**Finding the strain along [001] under uniaxial stress that gives Sc3Al2GaN6 (Cm) a desired transverse strain**

For Sc3Al2GaN6 (Cm), the strain along [001] under uniaxial stress is sought at which its transverse strain comes to 0.369 %, within 0.030 %, by means of PET-MAD-S 1.6+D3(BJ) calculations performed with UPET. Calculations are available only at -1.6, -0.8, +0.8 and +1.6 %, so the answer can be given only in terms of these settings.

The search begins at -0.8 %, where the calculation yields 0.181 %. The value obtained so far is too low, and since a crystal that is stretched in one direction usually shrinks across it, the next run was placed at -1.6 %, which gave 0.369 %. No further calculation is required, as this result already lies within the tolerance.